Problem: which of 10 sheets that contain chlorine has an ionisation energy of 8.976 eV, within 0.100 eV? I calculate the ionisation energy with HSE06@PBE in GPAW, one candidate at a time. I took the crystal structures from earlier relaxations with rev-vdW-DF2.

Here is the band gap of each candidate as known from earlier calculations.

```
candidate	form	band gap (eV)
GeSnPCl	2 layers	1.4
PbCl2	parallel, Cl over Pb	4.0
MgCl2	single layer	7.4
MoCl3	single layer	1.7
CaCl2	3 layers	7.1
ZnCl2	4 layers	5.7
Ag2ReCl6	single layer	2.5
Ge2NCl	2 layers	1.3
WCl2O2	2 layers	3.3
CdSnCl4	single layer	3.9
```

Earlier results for sheets that contain chlorine show that those with a larger band gap mostly have a higher ionisation energy. I use this to choose the next candidate.

For MgCl2, my first candidate, I obtain 9.221 eV. Too high. I move to a smaller band gap and choose CaCl2 (7.1 eV), which gives 8.921 eV. With this I have found the crystal for the target of 8.976 eV after two runs.